The question is at which biaxial strain in the (001) plane the volume per atom of LaYGa4Pt4 (P4mm) equals 18.39 Å³, to within 0.03 Å³. It is answered by PBEsol calculations carried out in the unnamed code. Runs are available only at the following settings: -2, -1, 0, +1 and +2 %.

Run 1, at 0 %: 18.47 Å³.

As stretching a crystal usually gives it more volume, a value that is too high indicates on which side to continue. The next run uses -2 % and yields 18.20 Å³.

A straight line through the two most recent results crosses the target at approximately -0.6 %. Calculated at -1 %: 18.33 Å³.

-1 % and 0 % are neighbouring settings, and the target of 18.39 Å³ lies between their results. Neither result is within the tolerance. The closer one is obtained with -1 %: 18.33 Å³. Linear interpolation between the two results reaches the target at about -0.6 %.